The surface energy is to be calculated with PET-MAD-S 1.6 in UPET 0.3.1, one crystal at a time, until one of 15 films that contain tin is found with a value of 0.191 J/m², within 0.040 J/m². For each candidate, the table lists the mean nearest-neighbour distance obtained in earlier calculations.

| candidate | crystal structure | film | mean nearest-neighbour distance (Å) |
|---|---|---|---|
| Ni2AgSn(110) | Heusler | 4.3 Å | 2.5955 |
| Sn4PbTe4Se(100) | I4mm | 4.5 Å | 2.9195 |
| InAuPdSn(11-20) | P3m1 | 4.2 Å | 2.6877 |
| SnC(001) | Pnnm | 3.5 Å | 1.7652 |
| SnSeS(110) | Imma | 5.4 Å | 2.4879 |
| Sn4PbTe5(110) | I4/mmm | 6.4 Å | 2.9171 |
| AgSn2(110) | I4/mmm | 11.4 Å | 2.9024 |
| CuAuSn2(11-20) | P-3m1 | 4.3 Å | 2.5995 |
| Li7Sn2(100) | Cmmm | 9.7 Å | 2.7045 |
| CuPtSn2(10-10) | P-3m1 | 7.0 Å | 2.6293 |
| SnPbTeSe(11-20) | R3m | 6.6 Å | 2.8211 |
| Si4SnC(100) | Imm2 | 5.4 Å | 2.1208 |
| Sn3PbO8(010) | Cmmm | 3.5 Å | 2.0320 |
| SnPbSeS(11-20) | R3m | 6.4 Å | 2.6395 |
| Cu2AgAuSn2(100) | I4mm | 8.2 Å | 2.6348 |

Among films that contain tin, a larger mean nearest-neighbour distance has mostly gone together with a lower surface energy in earlier results. The search uses this as a guide.

The first candidate is AgSn2(110), with a surface energy of 0.493 J/m².

Since the value is too high, the next crystal should have a larger mean nearest-neighbour distance. The choice is Sn4PbTe4Se(100), at 2.9195 Å, and it yields 0.173 J/m².

That is within the tolerance, so this is the crystal the search was meant to find.